Screening of films that contain boron for a specified electron affinity

Using HSE06@PBE in GPAW 26.7.0, we calculated the electron affinity for one candidate at a time in order to find which of 14 films that contain boron reaches 1.051 eV within 0.100 eV. The structures were not relaxed in this step but had already been optimised with PBE.

The band gap of each candidate, as obtained in earlier calculations, appears in the table below.

```
candidate,crystal structure,film,band gap (eV)
Sr2MgB2O6(100),C2/m,4.0 Å,4.1
CaPbB4C4(100),I422,8.1 Å,0.8
InBSbP(11-20),P3m1,3.9 Å,1.5
GaBAs2(11-20),R3m,3.7 Å,2.1
AlBN2(11-20),R3m,5.7 Å,3.9
LiGeBO4(100),I-4,9.1 Å,5.1
CsBSe3(001),P2_1/c,6.1 Å,2.5
BN(10-10),wurtzite,4.4 Å,5.5
BP(110),zinc blende,20.9 Å,1.2
Al3B3AsN5(11-20),–,"9 Å, As at the surface",2.5
Al5B5P2N8(11-20),–,"7 Å, P at the surface",2.8
Al2B5N7(110),–,"9 Å, Al at the surface",1.4
Al3B3SbN5(11-20),–,"9 Å, Sb at the surface",1.9
GaBPN(11-20),R3m,4.8 Å,1.4
```

For films that contain boron, previous calculations indicate that those with a larger band gap mostly have a smaller electron affinity, and the next candidate was chosen on this basis.

1. For the first candidate, Al3B3AsN5(11-20), the calculation gave 3.373 eV.
2. To lower the value, a candidate with a larger band gap was selected. BN(10-10), with 5.5 eV, gave 1.030 eV.

As the value lies within the tolerance, this is the crystal sought, found after two runs.